The share of Se replaced by Te at which Sn4Se3S5 (R3m) reaches a target shear modulus

The aim is to find the share of Se replaced by Te at which the shear modulus of Sn4Se3S5 (R3m) reaches 17.2 GPa, to within 0.6 GPa. The shear modulus is calculated with PBE in the unnamed plane-wave code. Calculations are available only at the following settings: 0, 33.3, 66.7 and 100 %.

The first run, at 100 %, gives 10.2 GPa. The search proceeds to 33.3 % and obtains 19.9 GPa. This follows from the first run, made at the edge of the range, having returned too low a value, which left only one side to explore. A straight line through the last two runs reaches the target at about 52 %. The nearest available setting is 66.7 %, which gives 16.8 GPa. This is within the tolerance, and the search ends after three runs.